Using PET-OMat-S in UPET 0.3.1, candidates from 9 crystals of space group P-6m2 are calculated in turn to find an elastic constant C44 of 17.7 GPa, within 3.0 GPa. Known mean nearest-neighbour distance of the candidates, taken from earlier calculations:

| candidate | mean nearest-neighbour distance (Å) |
|---|---|
| Co4WMo | 2.450 |
| SiC | 1.770 |
| Ti4GaBiC2 | 2.344 |
| Mg2TeSe | 2.857 |
| ScCrInC | 2.336 |
| NiPd2PtGe2 | 2.537 |
| TaNi6Si4 | 2.304 |
| Tl3BrCl2 | 3.286 |
| Ca3SeS2 | 2.882 |

For crystals of space group P-6m2, earlier calculations found a lower elastic constant C44 mostly where the mean nearest-neighbour distance is larger. The next candidate is picked on that basis. First candidate: NiPd2PtGe2, with an elastic constant C44 of 34.7 GPa. Since the value is too high, Mg2TeSe is tried next for its larger mean nearest-neighbour distance of 2.857 Å. It gives 16.5 GPa. The search ends here, with this crystal as the answer.